Calculations with PBEsol in VASP were used to find, among 15 crystals of space group R3m, one whose density is 3.358 g/cm³, within 0.200 g/cm³. One candidate was calculated at a time.

Known values of the mean atomic mass for all candidates are listed below.

| candidate | mean atomic mass (u) |
|---|---|
| Al2CuAg | 56.3 |
| Ga4InAs3P2 | 68.0 |
| ZnHg4Te5 | 150.6 |
| ZnSnN2 | 53.0 |
| B7P3N4 | 16.0 |
| Ga5Sb2As3 | 81.7 |
| KMnSe2 | 63.0 |
| CuGeAsSe | 72.5 |
| RbO3F | 30.5 |
| NaAsCO | 31.5 |
| Ta5AlSiC3 | 99.6 |
| Si2Ge2C | 42.7 |
| Mg4Zn3CdTe8 | 89.2 |
| CaMnS2 | 39.8 |
| ZrSi4Ge2C3 | 38.5 |

Among crystals of space group R3m, earlier results indicate that the density is mostly higher where the mean atomic mass is higher. This served as a guide in the search.

1. For Al2CuAg, the first candidate, the density came out as 6.252 g/cm³.
2. To bring the result down, B7P3N4 was taken next, as its mean atomic mass of 16.0 u is lower. It gave 3.241 g/cm³.

This crystal is therefore the one that was looked for, and the search was ended there.